## Finding the strain along [110] under uniaxial stress that gives Hg2ICl (I4mm) a chosen band gap

Here we search for one setting. What strain along [110] under uniaxial stress brings the band gap of Hg2ICl (I4mm) to 2.11 eV? We accept any result within 0.01 eV. The runs use VASP 6.6.1 with r2SCAN+D3(BJ). Runs are possible at 0, +1, +2 and +3 %, and at no other setting.

First try: 0 %. This gives 2.03 eV. We started at the extreme setting. The value was too low. So we can only move in one direction, and +2 % comes next. It gives 2.11 eV. The result lies within the tolerance. The search is over after two runs.